## Locating the strain along [100] under uniaxial stress at which WMoSi3Ge (Cm) reached the desired volume per atom

Calculations with PBEsol in VASP 6.6.1 were made to find at which strain along [100] under uniaxial stress the volume per atom of WMoSi3Ge (Cm) would come to 14.12 Å³, with a tolerance of 0.02 Å³. No settings other than 0, +1.5, +3 and +4.5 % could be used for the runs.

A first run was made at 0 %. It gave 13.72 Å³. Because stretching a crystal usually gives it more volume, and the value up to this point was too low, +3 % was taken as the next setting. It yielded 13.99 Å³.

A linear estimate from the last two runs placed the target near +4.4 %. The run was made at the nearest available setting, +4.5 %, and gave 14.13 Å³. This result met the target of 14.12 Å³ within the tolerance, which ended the search after three runs.

The entries in the table below follow the sequence in which the calculations were performed.

| strain (%) | volume per atom (Å³) |
|---|---|
| 0 | 13.72 |
| 3 | 13.99 |
| 4.5 | 14.13 |